Target: an effective hole mass of 0.12 mₑ within 0.02 mₑ, among 17 crystals that contain selenium. Each candidate was calculated individually with PBEsol using VASP 6.6.1. For each candidate, the band gap is available from earlier calculations and is given in the following table.

| candidate | structure | band gap (eV) |
|---|---|---|
| MgZn3CdSe5 | R3m | 0.9 |
| Cd7Se2S5 | R3m | 0.5 |
| Mg8Hg4Te7Se4S | P3m1 | 0.3 |
| Mg6Se5S | P-62m | 2.5 |
| BeCd2SeS2 | Imm2 | 1.5 |
| CdPb3Te2Se2 | R3m | 0.5 |
| Mg3CdSeS3 | P3m1 | 2.1 |
| Zn2InAgSe4 | I-42m | 0.4 |
| Zn4Te3Se | Pm | 0.8 |
| Sr2SeSO2 | Cc | 1.1 |
| Al2CdSe4 | I-4 | 2.0 |
| CuSeCN | R3m | 1.8 |
| Zn2Pb3Se2S3 | Cm | 1.0 |
| Zn3CdSeS3 | Pm | 1.5 |
| Mg8TeSe4S3 | R-3m | 1.3 |
| Mg4TeSe2S | P2/m | 0.8 |
| CaZnCdSe3 | P3m1 | 0.9 |

For crystals that contain selenium, earlier results indicate that the effective hole mass tends to be larger when the band gap is larger. This was used to select the next candidate. The search starts with Mg3CdSeS3, which gives 0.58 mₑ. The result is too high. The next candidate, Zn2Pb3Se2S3, has a smaller band gap (1.0 eV) and gives 0.66 mₑ. Against the rule of thumb, Zn2Pb3Se2S3 lies further from the target. Other factors than the band gap evidently matter. The search continues. To lower the result, a candidate with a smaller band gap was selected: Mg8Hg4Te7Se4S, with 0.3 eV. It gives 0.13 mₑ. This crystal is the one sought, and the search ends after three runs.